This entry tracks a search over biaxial strain in the (100) plane for SrHfSb2Te2 (P4mm). The target is a density of 8.20 g/cm³ within 0.01 g/cm³, and each run uses PET-OMAD-S+D3(BJ) in UPET. Only -2.25, -1.5, -0.75 and 0 % are available as settings for the runs.

A first run is made at -0.75 % and gives 8.15 g/cm³. Current result is too low, and stretching a crystal usually lowers its density. That points to -2.25 %, which comes out at 8.25 g/cm³. From the last two runs, a linear estimate gives roughly -1.50 %. The closest setting that can be run is -1.5 %, and it yields 8.21 g/cm³. This meets the tolerance. Search finished.

The table below collects every run so far, in order of execution.

| strain (%) | density (g/cm³) |
|---|---|
| -0.75 | 8.15 |
| -2.25 | 8.25 |
| -1.5 | 8.21 |